## The volume per atom of CdO (rock salt) as a function of strain along [001] under uniaxial stress: locating the target

The question for CdO (rock salt) is at which strain along [001] under uniaxial stress its volume per atom reaches 13.46 Å³, within 0.01 Å³. We are answering it with MACE-MPA-0 calculations in MACE. For now, the set of settings we can run is limited to -4.5, -3, -1.5 and 0 %.

Starting from 0 %, we get 13.60 Å³. Our current value is too high, and stretching a crystal usually gives it more volume. That tells us which side to search, so the next setting was -1.5 %, giving 13.54 Å³. A straight line through the last two runs reaches the target at about -3.5 %. The nearest setting we can use is -3 %, which gives 13.49 Å³. The linear estimate from the two most recent runs is about -3.9 %, so we went to the nearest available setting, -4.5 %. That gives 13.46 Å³. This is close enough to the target of 13.46 Å³, and we stop after four runs.

Here are all the runs so far, in the order they were made.

```
strain (%)  volume per atom (Å³)
0                          13.60
-1.5                       13.54
-3                         13.49
-4.5                       13.46
```